Task: find the share of Cu replaced by Pt at which the density of states near the Fermi level of Cu3Sn (P6_3/mmc) reached 0.287 states/eV per atom, within 0.004 states/eV per atom. Calculations were run with PBEsol in VASP 6.6.1. Only the settings 0, 5.56, 8.33 and 16.67 % were available for runs.

A first calculation at 8.33 % gave 0.312 states/eV per atom.

Too high. With only one point the direction was not known, so a second run followed at 16.67 %, giving 0.347 states/eV per atom.

A straight line through the last two runs reached the target at about 2.4 %. The nearest available setting was 0 %, which gave 0.263 states/eV per atom.

The last two results, joined by a straight line, put the target near 4.8 %. The next run was at 5.56 %, the closest available, and gave 0.284 states/eV per atom.

The result lay within the tolerance, so the search stopped there.